Finding the pressure that gives ZrHfSe2O2 (Pmm2) a target volume per atom

The question is at which pressure the volume per atom of ZrHfSe2O2 (Pmm2) reaches 19.45 Å³, within 0.09 Å³. This is answered by calculations with vdW-DF-cx in SIESTA. The available settings are limited to 0, 2.5, 5 and 10 GPa.

Starting at 2.5 GPa, the result is 19.27 Å³.

The value so far is too low. Since pressure lowers the volume per atom, the next run uses 0 GPa, which gives 19.72 Å³.

The search ends without a match. The settings 0 GPa and 2.5 GPa are neighbours and bracket the target of 19.45 Å³, yet both results lie outside the tolerance. 2.5 GPa comes closest, giving 19.27 Å³, and linear interpolation places the target at about 1.5 GPa.